Dependence of the ionisation energy of NbIBrO (single layer) on biaxial strain in its plane

The search described here concerns the biaxial strain in its plane at which the ionisation energy of NbIBrO (single layer) attains 5.548 eV, allowing a deviation of 0.004 eV. It relies on calculations with SCAN, run in VASP 6.6.1. The crystal structures used in these calculations had previously been relaxed with PBE. Only the settings -1.5, 0, +1.5 and +3 % are accessible to calculation.

The starting point is 0 %, which gives 5.603 eV. This value is too high, and a single run does not indicate in which direction to proceed. A second run is therefore made at +1.5 %, giving 5.574 eV.

According to a linear estimate from the last two runs, the target lies at about +2.8 %. The calculation is carried out at +3 %, the nearest available setting, and produces 5.548 eV. The value falls within the accepted tolerance, which brings the search to an end after three runs.

The table that follows lists each run in the order in which it was made.

```
strain (%)  ionisation energy (eV)
0                            5.603
1.5                          5.574
3                            5.548
```